### Density of Ga3In4As7 (C2) as a function of share of Ga replaced by Al

Search for the share of Ga replaced by Al that brings the density of Ga3In4As7 (C2) to 5.5 g/cm³, within 0.1 g/cm³. The values are calculated with PBEsol in GPAW. Runs can be made only at 0, 33.3, 66.7 and 100 %. Settings in between cannot be run.

At 100 %, the first run gives 4.9 g/cm³.

A value that is too low at an end setting leaves one direction open. The search takes that direction. 66.7 % gives 5.1 g/cm³.

Draw a straight line through the last two results. It meets the target at roughly 0 %. Next run: 0 %, giving 5.5 g/cm³.

That meets the tolerance, and the search stops after three runs.